Screening of crystals that contain manganese by formation energy

The aim was to find which of 9 crystals that contain manganese had a formation energy of −1.8273 eV/atom, within 0.0700 eV/atom. The formation energy was calculated with PBEsol in Quantum ESPRESSO 7.5 for one candidate at a time. For all candidates, the mean atomic mass was available beforehand. The values are listed below.

| candidate | structure | mean atomic mass (u) |
|---|---|---|
| MnCoPt2 | Pmmm | 126.01 |
| MnPtSb | I-4m2 | 123.93 |
| MnFe3 | Pmm2 | 55.62 |
| MnPtO3 | R3c | 59.60 |
| Mn2NiAgSb2 | R3m | 86.66 |
| Na2Ta3MnO8 | R3m | 55.13 |
| TiMnCo2O6 | R3 | 31.67 |
| Mn2CoNi | P4/mmm | 56.88 |
| MnFeNi2P2 | Pmn2_1 | 48.35 |

The choice of candidates was guided by earlier results for crystals that contain manganese, in which the formation energy was mostly higher where the mean atomic mass was higher.

The first candidate was Mn2CoNi, whose formation energy came out as 0.0404 eV/atom. To lower the result, a candidate with a lower mean atomic mass was selected, namely TiMnCo2O6 (31.67 u). It gave −1.7930 eV/atom. The crystal was therefore the one sought, and the search concluded.